An elastic constant C11 of 452 GPa, within 20 GPa, is sought among 12 elemental crystals, calculating the candidates one by one with revPBE in SIESTA. Earlier calculations supply the volume per atom of the candidates, which the table below collects.

```
candidate,structure,volume per atom (Å³)
C,P6_3/mmc,5.8
Pt,fcc,15.8
Ti,fcc,17.8
Au,fcc,18.6
W,bcc,16.4
Al,hcp,16.5
Ni,fcc,11.1
Si,P6_3/mmc,20.9
Mg,hcp,23.4
Hg,I4/mmm,24.3
Ba,bcc,58.2
Pd,fcc,15.5
```

The choice is guided by earlier results for elemental crystals, in which the elastic constant C11 is mostly lower where the volume per atom is larger. The first candidate is Mg, with an elastic constant C11 of 60 GPa. Since the result is too low, C is taken next, with its smaller volume per atom of 5.8 Å³. It gives 1140 GPa. The last two results, joined by a straight line, point to a volume per atom of about 17.0 Å³. Of the remaining crystals, Al, with 16.5 Å³, is closest and gives 130 GPa. A straight line through the last two results puts the target at a volume per atom of about 13.1 Å³. Of the crystals left, Ni comes nearest, at 11.1 Å³, and gives 222 GPa. No untried candidate has a volume per atom between 5.8 Å³ and 11.1 Å³, the interval indicated by the results and by the rule guiding the search. The search therefore stops, with the 222 GPa of Ni as the nearest result.